Setting the lattice parameter a of Ag5HgSn2 (Pm) by varying the share of Ag replaced by Pb

The aim here is to find the share of Ag replaced by Pb at which the lattice parameter a of Ag5HgSn2 (Pm) comes to 6.59 Å, within 0.06 Å. Each step is a PBEsol calculation run in the unnamed code. Calculations are available only at 0, 5, 10 and 20 %, so the answer has to be one of these settings.

The first run, at 0 %, gives 5.35 Å. The first run used a setting at the end of the available range, and its result was too low. Only settings on one side therefore remain, and the next to try is 10 %, which gives 5.76 Å. We are closer but not there yet. Going further, to 20 %, yields 6.59 Å. This is within the tolerance, so the search ends here.